The task is to pick from 11 crystals that contain tantalum the one whose band gap comes within 0.200 eV of 4.027 eV. Calculations with PBEsol in SIESTA are run for one candidate at a time. The calculations were done on structures relaxed beforehand with a separate method, PBE. We begin with the mean atomic mass, already known for each candidate and collected in the table.

```
candidate   structure  mean atomic mass (u)
KLiTa2O6         Cmmm                    50
TaNbO5             Cm                    51
ZrTaC2         P4/mmm                    74
Li2ScTaSe4       P2/m                    69
YTaO4            P2/c                    56
Ta2WMo3C6          Cm                    75
TaFeO4          I-4m2                    50
ScTaO4           P2/c                    48
TiTa2Nb2N5        R3m                    67
TaNbO5             Pm                    51
TaAlPb2O6      P4/mmm                    72
```

For crystals that contain tantalum, earlier results indicate that mean atomic mass and band gap mostly run against each other. A higher mean atomic mass tends to mean a smaller value of band gap, and we let this steer the search. The search opens with TiTa2Nb2N5, whose band gap is 0.000 eV. We are below the target and therefore move to a lower mean atomic mass. For ScTaO4, at 48 u, we find 3.897 eV. We have therefore found the crystal we were looking for, after two runs in total.